### Finding the pressure that gives Zr2HfTiO8 (P-4m2) a chosen volume per atom

For Zr2HfTiO8 (P-4m2), the question is which pressure gives a volume per atom of 10.0 Å³, with a tolerance of 0.1 Å³. The runs use PBEsol in VASP. Calculations are available only at 0, 4, 8 and 16 GPa.

The calculation at 0 GPa, the first in the series, gives 10.7 Å³. So far the value is too high. It is known that pressure lowers the volume per atom, and this points to 8 GPa as the next setting. The calculation there gives 10.3 Å³.

Drawing a straight line through the last two results puts the target near 14.0 GPa. The run is made at 16 GPa, the nearest available setting, and gives 10.0 Å³. Since the value is now within the tolerance, no further runs are needed. The search took three runs in all.